Which of 13 crystals of four elements has a formation energy of −2.21 eV/atom, within 0.10 eV/atom? To find out, we calculate the formation energy with r2SCAN in VASP, one candidate at a time.

For each candidate we already know the mean atomic mass, as the following table shows.

| candidate | structure | mean atomic mass (u) |
|---|---|---|
| AlIn5As3P3 | Cm | 77 |
| NbGeSnC | Pmm2 | 74 |
| KLiTa2O6 | Cmmm | 50 |
| Ge4SnTe4Se | Cm | 100 |
| Al2InAs2N | I-4m2 | 55 |
| Ca2GaOsO6 | Fm-3m | 44 |
| Zn2AsHO5 | P-1 | 32 |
| ZrHf2NbSi4 | Pmm2 | 82 |
| IrRu2MoO8 | Pm | 52 |
| Y4HfTi3O14 | R-3m | 41 |
| Ba2LaRuO6 | C2/m | 61 |
| HfNbMo2N4 | P4/mmm | 65 |
| CdSnPb2S4 | P4/mmm | 97 |

A useful guide here comes from earlier results for crystals of four elements. In these, a higher mean atomic mass is mostly found together with a higher formation energy, and we chose candidates accordingly. We begin the search with AlIn5As3P3 and obtain a formation energy of −0.41 eV/atom. That is too high. The next candidate should have a lower mean atomic mass, so we choose Ca2GaOsO6, with 44 u, and obtain −2.21 eV/atom. So this is the crystal that was sought, and the search ends at this point.